Of 14 crystals that contain boron, which reaches a volume per atom of 13.24 Å³, within 0.30 Å³? Calculations with r2SCAN+rVV10 in VASP answer this, one candidate at a time. The mean atomic mass of each candidate is already known:

```json
[
  {"candidate": "GaB5N6", "structure": "P-62m", "mean atomic mass (u)": 17},
  {"candidate": "Ga3B5P2N6", "structure": "P3m1", "mean atomic mass (u)": 26},
  {"candidate": "Al2B4PN5", "structure": "P3m1", "mean atomic mass (u)": 17},
  {"candidate": "Al3B5N8", "structure": "Amm2", "mean atomic mass (u)": 15},
  {"candidate": "AlBN2", "structure": "Aem2", "mean atomic mass (u)": 16},
  {"candidate": "LaRh3B", "structure": "Pm-3m", "mean atomic mass (u)": 92},
  {"candidate": "BS", "structure": "P-3m1", "mean atomic mass (u)": 21},
  {"candidate": "AlB2N3", "structure": "Amm2", "mean atomic mass (u)": 15},
  {"candidate": "GaBP2", "structure": "P-4m2", "mean atomic mass (u)": 36},
  {"candidate": "AlB5Sb2N4", "structure": "P3m1", "mean atomic mass (u)": 32},
  {"candidate": "BSb", "structure": "P-6m2", "mean atomic mass (u)": 66},
  {"candidate": "In2B3As4N", "structure": "R3m", "mean atomic mass (u)": 58},
  {"candidate": "Al2B4As3N3", "structure": "Amm2", "mean atomic mass (u)": 30},
  {"candidate": "AlB2PN2", "structure": "Cm", "mean atomic mass (u)": 18}
]
```

Within crystals that contain boron, earlier results show mean atomic mass and volume per atom mostly rising together, a higher mean atomic mass with a larger volume per atom. This guides the search.

The search starts with GaBP2, which gives 15.55 Å³.

Too high. Next is a crystal with a lower mean atomic mass: BS, at 21 u. It gives 13.86 Å³.

This is too high, so the next candidate has a lower mean atomic mass: GaB5N6, with 17 u. It gives 9.52 Å³.

The value falls short of the target, so the next candidate has a higher mean atomic mass. AlB2PN2, at 18 u, gives 13.33 Å³.

This is within the tolerance, and the search stops at this crystal after four runs.